## Locating a crystal of a given Debye temperature among crystals of space group I-4

Which of 13 crystals of space group I-4 reaches a Debye temperature of 272.22 K within 20.00 K? We answer this by calculating each candidate in turn with PBEsol in VASP 6.6.1.

The following table collects the mean nearest-neighbour distance of the candidates, taken from earlier calculations.

```
candidate   mean nearest-neighbour distance (Å)
In5AsP4                                  2.5541
Zn5Te4Se                                 2.5401
Al4GaAs5                                 2.4575
Al2HgS4                                  2.3038
Al2HgTe4                                 2.6631
ZrHfTiGeO8                               1.8675
Al2GaBN4                                 1.7256
AlGaIn2Sb4                               2.6976
Sr2WMoO8                                 1.9163
Si9Sn                                    2.3747
LiSnBO4                                  1.6186
Na2CuPS4                                 2.2985
Si9C                                     2.1300
```

Earlier work on crystals of space group I-4 shows the Debye temperature mostly falling as the mean nearest-neighbour distance rises, so candidates with a larger mean nearest-neighbour distance are expected to have a lower Debye temperature.

ZrHfTiGeO8 comes first and gives 412.10 K. The result exceeds the target. We therefore pick Si9C, whose mean nearest-neighbour distance is larger at 2.1300 Å, and obtain 681.30 K. The result for Si9C moves away from the target, against the rule of thumb, so the mean nearest-neighbour distance is not all that counts. The search goes on. Since the value lies above the target, we choose a larger mean nearest-neighbour distance and calculate Al2HgTe4 (2.6631 Å), which gives 182.22 K. A linear estimate from the last two results suggests a mean nearest-neighbour distance of about 2.5670 Å. Among those left, In5AsP4 is nearest, at 2.5541 Å. Its result is 281.68 K. That matches the target of 272.22 K, and the search stops after four runs.